In this part we want to find which of 9 crystals of three elements has a minimum optical phonon frequency of 55.5 cm⁻¹, within 7.0 cm⁻¹. The minimum optical phonon frequency is calculated for one candidate at a time with PET-OMAD-S+D3(BJ) in UPET 0.3.1.

The table below lists the bulk modulus of each candidate, taken from earlier calculations.

| candidate | structure | bulk modulus (GPa) |
|---|---|---|
| Si3Ge3N8 | R-3m | 270 |
| AlIn4As5 | R3m | 62 |
| Al3In2As5 | Imm2 | 66 |
| Al5As2P3 | R3m | 81 |
| TiRhAs | half-Heusler | 167 |
| CaMg2Cl6 | C2/m | 24 |
| HfSi7C8 | Pm | 205 |
| MgSnN2 | I-42d | 132 |
| SiSnC2 | P6_3mc | 169 |

Our choice was guided by earlier results for crystals of three elements, where those with a higher bulk modulus mostly also have a higher minimum optical phonon frequency.

The first candidate is AlIn4As5, and its minimum optical phonon frequency comes out as 31.1 cm⁻¹.

The result is too low. Al3In2As5, with a bulk modulus of 66 GPa, is a candidate with a higher bulk modulus, and it gives 44.2 cm⁻¹.

Since this is too low, the next candidate should have a higher bulk modulus. We chose Al5As2P3 (81 GPa) and got 50.9 cm⁻¹.

So this is the crystal we were looking for.